The aim here is to find the pressure for which WSe2 (P6_3/mmc) has a minimum optical phonon frequency of 32.16 cm⁻¹, to within 0.80 cm⁻¹. Calculations were carried out with tblite 0.8.0 at the GFN1-xTB level. Runs are available at 0, 1.5, 3 and 6 GPa and at no other settings.

Starting at 0 GPa, we obtain 23.73 cm⁻¹. An undershoot at the very first run, which used the outermost setting, leaves a single direction open. Moving one step in that direction, to 3 GPa, gives 31.72 cm⁻¹. This lies within the tolerance, and the search ends here.